Among 13 crystals of space group P1 that contain oxygen, one with a band gap of 3.142 eV ± 0.200 eV is sought. Each candidate is calculated in turn, using HSE06@PBE in GPAW 26.7.0. All crystal structures come from a prior relaxation with PBE.

The mean atomic mass of each candidate is already known:

| candidate | mean atomic mass (u) |
|---|---|
| SiGeC2O8 | 21.06 |
| Al3In5O12 | 42.35 |
| SiGe3N4O2 | 33.40 |
| Al5InWO12 | 32.92 |
| ZrSi2SnO8 | 32.84 |
| HfSi2PbN4O2 | 52.99 |
| Ba3SrIn4O10 | 62.16 |
| Li2Al2Si3GeO12 | 20.84 |
| ZnBe10CdO12 | 19.16 |
| CaZnCd2O4 | 49.28 |
| Ca4Zr4S11O | 44.69 |
| Al5In3O12 | 33.57 |
| Zr2N2O | 45.29 |

Earlier results for crystals of space group P1 that contain oxygen show that those with a higher mean atomic mass mostly have a smaller band gap. This guides the choice of candidates. The search begins with Ca4Zr4S11O, which gives 2.468 eV. That is too low. Next comes a crystal with a lower mean atomic mass: Al3In5O12, at 42.35 u. It gives 3.208 eV. This crystal is the one sought. Search complete.